## Tuning the volume per atom of Ta3Si (P4_2/n) through the strain along [001] under uniaxial stress

Using PBEsol in the unnamed code, we search for the strain along [001] under uniaxial stress that gives Ta3Si (P4_2/n) a volume per atom of 16.433 Å³, within 0.010 Å³. The choice is limited to -1.6, -0.8, 0, +0.8 and +1.6 %, because runs were possible only at these settings.

The first run, at +0.8 %, gives 16.582 Å³. Up to this point the value was too high. It is known that stretching a crystal usually gives it more volume, so the search moved to -0.8 % and obtained 16.480 Å³. A linear estimate based on the last two runs points to about -1.54 %. We therefore run at -1.6 %, the closest available setting, and obtain 16.427 Å³. This is within the tolerance, so the search ended after three runs.

The following table gives every run from this section in the order of calculation.

| strain (%) | volume per atom (Å³) |
|---|---|
| 0.8 | 16.582 |
| -0.8 | 16.480 |
| -1.6 | 16.427 |